## Searching among crystals of space group Imma for a target transverse speed of sound

Using SevenNet-l3i5 in SevenNet, we calculate the transverse speed of sound of 12 crystals of space group Imma one at a time until one comes to 4.31 km/s, within 0.09 km/s.

The mean nearest-neighbour distance of each candidate is known from earlier calculations and is listed below.

| candidate | mean nearest-neighbour distance (Å) |
|---|---|
| CoIrMo | 2.54 |
| BaYO3 | 2.35 |
| CoRh | 2.58 |
| ZnAlInO4 | 1.99 |
| TiMoN | 2.08 |
| NiPd | 2.63 |
| TiCoIr | 2.54 |
| ScAlO3 | 1.93 |
| K2Mg2SbAs | 3.04 |
| BaSrCl2F2 | 2.77 |
| Y2ZrHfO7 | 2.14 |
| MnCoIr | 2.53 |

In earlier results for crystals of space group Imma, candidates with a larger mean nearest-neighbour distance have mostly had a lower transverse speed of sound, which points the search in a useful direction.

1. The first candidate is TiMoN, with a transverse speed of sound of 3.51 km/s.
2. Since this falls short, we choose a candidate with a smaller mean nearest-neighbour distance, namely ScAlO3 (1.93 Å). Its result is 4.43 km/s.
3. Fitting a straight line to the last two results gives a mean nearest-neighbour distance of about 1.95 Å for the target. The best match left is ZnAlInO4, with 1.99 Å, and it gives 3.59 km/s.

There is no match, then. According to both the search rule and the results in hand, the crystal we want ought to have a mean nearest-neighbour distance somewhere between 1.93 Å and 1.99 Å. None of the untried candidates lies between those values. Of everything computed, ScAlO3 came closest, at 4.43 km/s.